Candidates are 13 crystals of space group R-3c that contain oxygen. Want mean nearest-neighbour distance at 1.513 Å, within 0.020 Å. PET-OMat-S in UPET 0.3.1, one at a time. Mean atomic mass is already known for every candidate. Listed below.

```
candidate  mean atomic mass (u)
Mn2O3                     31.57
NiCO3                     23.74
YAlO3                     32.78
PrTiO3                    47.35
Al2O3                     20.39
MnBO3                     22.75
LuBO3                     46.76
GdAlO3                    46.45
Ga2O3                     37.49
CaGeO3                    32.14
LaGaO3                    51.33
In2O3                     55.53
LaFeO3                    48.55
```

Among crystals of space group R-3c that contain oxygen, earlier results link a higher mean atomic mass to a larger mean nearest-neighbour distance in most cases. The choice follows this. Run 1 is LuBO3. Its mean nearest-neighbour distance comes out at 1.558 Å. Over target, so lower mean atomic mass next. Candidate GdAlO3, mean atomic mass 46.45 u. Result: 1.990 Å. GdAlO3 moved away from the target, against the rule of thumb. So mean atomic mass is not all that counts. Search continues. Over target, so lower mean atomic mass next. Candidate MnBO3, mean atomic mass 22.75 u. Result: 1.523 Å. That matches the target of 1.513 Å. This is the crystal we looked for.